ZnGeO2 (C2/m), lattice parameter c. Want 9.97 Å, within 0.02 Å. Will scan pressure. optB88-vdW calculations in CP2K. Settings are limited to 0, 1.5, 3, 4.5 and 6 GPa. Other values cannot be run.

Started at 0 GPa. Result: 10.31 Å. Value too high at this point. Pressure usually shortens the lattice parameters, so we try 3 GPa next. The run gives 10.06 Å.

A line through the last two points hits the target near 4.1 GPa. Closest option is 4.5 GPa. Got 9.97 Å. Close enough to 9.97 Å. Search done after three runs.